Finding the biaxial strain in the (001) plane at which TiWO5 (Amm2) reaches a target volume per atom

For TiWO5 (Amm2), the biaxial strain in the (001) plane is varied until the volume per atom comes to 12.62 Å³, within 0.03 Å³. The calculations use PET-OMAD-S in UPET 0.3.1. Runs are possible at -2.4, -1.2, 0, +1.2 and +2.4 % only.

Run 1, at 0 %: 12.89 Å³. Because stretching a crystal usually gives it more volume, a value that is too high calls for a move toward -2.4 %. That run gives 12.56 Å³. Since the results at -2.4 % and 0 % bracket the target, a run at -1.2 %, between them, comes next. It yields 12.70 Å³. Result: no setting within tolerance. Best available is -2.4 % at 12.56 Å³. The target of 12.62 Å³ falls between -2.4 % and -1.2 %, and a linear fit between them gives about -1.9 %.